This section searches 8 crystals that contain cadmium for a band gap of 1.8 eV within 0.1 eV, calculating one candidate after another with optB86b-vdW in VASP. The geometries were taken from a prior relaxation with HSE06. The mean atomic mass of each candidate, known beforehand, is given in the table.

| candidate | structure | mean atomic mass (u) |
|---|---|---|
| Mg2CdSeS2 | Cmc2_1 | 50.69 |
| CdP2 | Pna2_1 | 58.12 |
| MgCd2Te3 | Pm | 105.32 |
| Mg2Cd3Te5 | I-4m2 | 102.38 |
| CdTe | R3m | 120.00 |
| Mg2Cd3Se5 | I-4m2 | 78.07 |
| Mg2Cd3S5 | I-4m2 | 54.61 |
| Cd2Ge2AsP3 | C2 | 67.24 |

The choice is guided by earlier results for crystals that contain cadmium, in which a higher mean atomic mass was mostly accompanied by a smaller band gap.

1. Calculation begins with Cd2Ge2AsP3, which gives 0.5 eV.
2. The result falls short of the target. The next candidate has a lower mean atomic mass: Mg2CdSeS2 (50.69 u), giving 2.3 eV.
3. A straight line through the last two results puts the target at a mean atomic mass of about 55.29 u. Of the crystals left, Mg2Cd3S5 comes nearest, with 54.61 u, and gives 1.8 eV.

This is the crystal sought. The search is complete after three runs.